# Tuning the share of Ge replaced by Si to reach a chosen lattice parameter a in GeP (single layer)

Take GeP (single layer). We change its share of Ge replaced by Si until the lattice parameter a is 3.6137 Å, within 0.0040 Å. The calculations are revTPSS, done in VASP. Nothing between the listed points is computed. The available settings are 0, 16.7, 66.7, 83.3 and 100 %.

First try: 16.7 %. That gives 3.6014 Å. This falls short. One run cannot show the direction, so we check 0 %. It gives 3.6220 Å. Look at 0 % and 16.7 %, which sit next to each other. The target 3.6137 Å falls between their results. But neither one is close enough. Of the two, 0 % comes closest, at 3.6220 Å. Drawing a line between them, we would hit the target near 7 %.